# Screening crystals that contain arsenic for a chosen minimum direct gap

I looked among 13 crystals that contain arsenic for a minimum direct gap of 2.6 eV, within 0.1 eV. The minimum direct gap was calculated for one candidate after another, with r2SCAN+D4 in VASP 6.6.1. For the structures I relied on a prior relaxation with PBEsol.

I already had the mean atomic mass for each candidate, as given below.

| candidate | structure | mean atomic mass (u) |
|---|---|---|
| GaInAsP | P3m1 | 72.6 |
| AlIn2As3 | P3m1 | 80.2 |
| Al2AsP | R3m | 40.0 |
| Al2Ga2AsP3 | Pm | 45.2 |
| InAs | wurtzite | 94.9 |
| BAsO4 | I-4 | 25.0 |
| AlIn2SbAs2 | Imm2 | 88.0 |
| Ga2AsP | R3m | 61.3 |
| AlInAsP | Pmm2 | 61.9 |
| GaIn3As4 | P-43m | 89.2 |
| Al4AsP3 | R3m | 34.5 |
| Al2GaAs3 | Imm2 | 58.1 |
| Al5As4P | I-4 | 46.6 |

For crystals that contain arsenic, earlier results indicate that a higher mean atomic mass mostly goes with a smaller value of minimum direct gap, and I chose the candidates with this in mind.

I started with GaInAsP, which gives 0.7 eV.

The result lies below the target, so the next candidate was Al2Ga2AsP3, with a lower mean atomic mass of 45.2 u. Its result is 1.7 eV.

Since the result is too low, the next candidate has a lower mean atomic mass. I chose Al4AsP3 (34.5 u), which gives 2.6 eV.

So this is the crystal that the search was meant to find, reached after three runs.